# Finding the pressure that gives InCuAg (P-6m2) the wanted density

Let's find which pressure brings the density of InCuAg (P-6m2) to 9.98 g/cm³, within 0.04 g/cm³. The calculations use r2SCAN in VASP 6.6.1. We can only run the calculation at a fixed set of settings, namely 0, 3, 6 and 9 GPa.

We start at 3 GPa and get 9.53 g/cm³. The value so far is too low. We know that pressure raises the density, so the next setting should lie on the side that corrects this. That points to 6 GPa, which gives 9.77 g/cm³.

Using a straight line through the two latest runs, we'd expect the target at about 8.6 GPa. We run the nearest setting, 9 GPa, and get 9.99 g/cm³. This is close enough to the target of 9.98 g/cm³, and we can stop.